Using PET-OMat-S in UPET, I searched for the strain along [010] under uniaxial stress that brings the uniaxial stress of NiRuWMo (Pmm2) to 4.887 GPa, within 0.500 GPa. The available settings are -1.6, -0.8, +0.8 and +1.6 %. No runs are possible between or beyond these values.

I started at -1.6 %, which gave -4.740 GPa. At this point the result was too low. It is known that more stretching needs more tensile stress, and that told me which side to search on. The next setting was -0.8 %, with a result of -2.183 GPa. A linear estimate from the last two runs points to about +1.41 %. I used +1.6 %, the closest available setting, and it gave 5.039 GPa. Since this lies within the tolerance, no further runs were needed. The search took three runs in total.